Using SevenNet 0.13.0 with SevenNet-0, we calculate the formation energy of one candidate at a time until one of the 16 crystals that contain aluminium comes within 0.030 eV/atom of -0.225 eV/atom.

For each candidate, the mean nearest-neighbour distance is known from previous calculations. We list these values first.

| candidate | structure | mean nearest-neighbour distance (Å) |
|---|---|---|
| AlGaIn3P5 | R3m | 2.46 |
| BaSrAl8 | Cmmm | 2.84 |
| ZnAlGaSe4 | I-4 | 2.45 |
| Al5As4P | I-4 | 2.43 |
| YScAlN3 | Imm2 | 2.16 |
| Sc2Al2SnC2 | R3m | 2.22 |
| Al4Bi2SbP | P3m1 | 2.61 |
| AlW2Mo3 | Pm | 2.70 |
| AlW2N3 | Immm | 2.02 |
| AlIn2P3 | P3m1 | 2.47 |
| MgAl | R-3m | 3.00 |
| Al2GaBP4 | P3m1 | 2.23 |
| Al2InBN4 | P-42m | 1.79 |
| Al2In2BiAs3 | R3m | 2.59 |
| Al2GaBAs3N | Amm2 | 2.02 |
| Al2TeSeS | Cc | 2.38 |

For crystals that contain aluminium, earlier results give a useful rule: the mean nearest-neighbour distance and the formation energy mostly rise together, so a larger mean nearest-neighbour distance points to a higher formation energy. We let this guide the search.

We begin with Al4Bi2SbP, which gives -0.087 eV/atom.

The result is above the target, so the next candidate should have a smaller mean nearest-neighbour distance. We take AlIn2P3, whose mean nearest-neighbour distance is 2.47 Å, and get -0.337 eV/atom.

Fitting a straight line through the last two points, we aim for a mean nearest-neighbour distance of about 2.53 Å. That leads us to Al2In2BiAs3 (2.59 Å), which gives -0.231 eV/atom.

This crystal meets the target of -0.225 eV/atom within the tolerance, so it is the one we were looking for. The search took three runs.